# The lattice parameter c of CrTe (NiAs type) as a function of share of Te replaced by Br, with a search for a target value

The question is which share of Te replaced by Br brings the lattice parameter c of CrTe (NiAs type) to 6.392 Å within 0.007 Å. I calculate this with PET-OMat-S in UPET. I can give results for 0, 5.56, 8.33 and 16.67 % only, since these are the settings at which runs are possible.

At 0 %, the first result is 6.340 Å. The first run uses the setting at one end of the range and gives a value that is too low. Only settings on one side remain, so 8.33 % comes next. It gives 6.371 Å. A linear estimate gives about 14.0 %. The nearest setting to that is 16.67 %, where the result is 6.408 Å. The closest result I obtained is 6.408 Å, for 16.67 %. It is not within the tolerance of the target. The neighbouring settings 8.33 % and 16.67 % bracket 6.392 Å, and a straight line between their results crosses it at about 13.1 %.